We searched 11 crystals that contain cobalt for a formation energy of -0.3654 eV/atom (within 0.0200 eV/atom). The formation energy of each candidate was computed in turn with MACE-MPA-0 in MACE. Earlier calculations give the mean nearest-neighbour distance for every candidate, as summarised in the following table.

```json
[
  {"candidate": "CoMo (Pmma)", "mean nearest-neighbour distance (Å)": 2.568},
  {"candidate": "Fe2CoNi (P3m1)", "mean nearest-neighbour distance (Å)": 2.527},
  {"candidate": "Co3NiSi4 (R3)", "mean nearest-neighbour distance (Å)": 2.322},
  {"candidate": "Fe2Co2Ni7Cu (P-4m2)", "mean nearest-neighbour distance (Å)": 2.490},
  {"candidate": "CoNi2Si6 (Immm)", "mean nearest-neighbour distance (Å)": 2.326},
  {"candidate": "MgCoPCl (I-4m2)", "mean nearest-neighbour distance (Å)": 2.476},
  {"candidate": "Co3NiSi8 (Pmmm)", "mean nearest-neighbour distance (Å)": 2.319},
  {"candidate": "Al8Co2NiPt (P422)", "mean nearest-neighbour distance (Å)": 2.462},
  {"candidate": "TiFe2Co2Ni7 (P-4m2)", "mean nearest-neighbour distance (Å)": 2.492},
  {"candidate": "NbAlCoRh (P4mm)", "mean nearest-neighbour distance (Å)": 2.562},
  {"candidate": "ScCo6Ge6 (P6/mmm)", "mean nearest-neighbour distance (Å)": 2.440}
]
```

Earlier work on crystals that contain cobalt shows that their mean nearest-neighbour distance and formation energy mostly rise together: a larger mean nearest-neighbour distance tends to mean a higher formation energy. This informs our choice.

The first candidate is Fe2Co2Ni7Cu, with a formation energy of -0.0280 eV/atom. The value lies above the target, so we move to CoNi2Si6, whose smaller mean nearest-neighbour distance of 2.326 Å should help. It gives -0.4220 eV/atom. The result falls short of the target, which points to a larger mean nearest-neighbour distance. We therefore take ScCo6Ge6 (2.440 Å) and obtain -0.3655 eV/atom. This is within the tolerance of the target value, so this crystal is the one we were looking for, found after three runs.